The maximum gap near the Fermi level of point defects in crystals that contain gallium: finding a suitable crystal

Which of 12 point defects in crystals that contain gallium has a maximum gap near the Fermi level of 1.3 eV, within 0.1 eV? To answer this, we calculate the maximum gap near the Fermi level of one candidate after another with PBE in VASP 6.6.1.

For each candidate, the distance to the site's neighbours has already been calculated. The table gives these values.

\begin{tabular}{lrrr}
\hline
candidate & crystal structure & defect & mean distance to neighbours (Å) \\
\hline
Al2Ga2As3P & P3m1 & 8.33\% Te & 2.72 \\
ScAlGaInS6 & R3 & Sn-doped, cell of 40 atoms & 2.63 \\
AlGa2As3 & Imm2 & Sn-doped, cell of 30 atoms & 2.68 \\
Ga2BP3 & Pm & Ge-doped, cell of 24 atoms & 2.33 \\
Al2GaN3 & R3 & Sn-doped, cell of 48 atoms & 2.15 \\
GaInN2 & P3m1 & P-doped, cell of 36 atoms & 2.35 \\
Ga2AsP & P3m1 & Sn-doped, cell of 36 atoms & 2.58 \\
Ga3BP4 & R3m & 25\% Si & 2.28 \\
Ga2O3 & R-3c & Al-doped, cell of 40 atoms & 1.96 \\
BaLaGaO4 & P2\_12\_12\_1 & Ge-doped, cell of 28 atoms & 1.92 \\
Al5GaAs6 & Pmm2 & 4.17\% Se & 2.59 \\
GaP & I-4m2 & Si-doped, +1.2\% biaxial strain in the (001) plane, cell of 32 atoms & 2.31 \\
\hline
\end{tabular}

The choice is guided by a tendency seen in earlier results for point defects in crystals that contain gallium: a larger distance to the site's neighbours mostly goes with a smaller maximum gap near the Fermi level. Starting with Sn-doped ScAlGaInS6, we obtain 1.0 eV. As the result is too low, we proceed to Sn-doped Ga2AsP, whose distance to the site's neighbours of 2.58 Å is smaller. The calculation gives 0.5 eV. For Sn-doped Ga2AsP, the value moved away from the target rather than toward it. The distance to the site's neighbours is therefore not the only factor, and the search goes on. Since the value is too low, the next candidate should have a smaller distance to the site's neighbours. We choose Si-doped GaP (2.31 Å), which gives 1.3 eV. This meets the requirement, and the search is complete after three runs.